**A wanted maximum zone-centre vibration frequency for CdO (single layer) by adjusting the biaxial strain in its plane**

The question is which biaxial strain in its plane gives CdO (single layer) a maximum zone-centre vibration frequency of 480.81 cm⁻¹, with a tolerance of 5.00 cm⁻¹. PBE calculations in GPAW settle it. The choice is limited to -2.4, -1.2, 0, +1.2 and +2.4 %, since calculations are possible at these settings and at no others.

The first run, at +2.4 %, gives 393.73 cm⁻¹.

The search began at the limit of the available settings, and the result there was too low. With only one direction left open, the next run took +1.2 % and returned 426.94 cm⁻¹.

Drawing a straight line through the last two results puts the target near -0.7 %. The run at -1.2 %, the nearest setting, gives 481.45 cm⁻¹.

Since the result is within the tolerance, the search ends.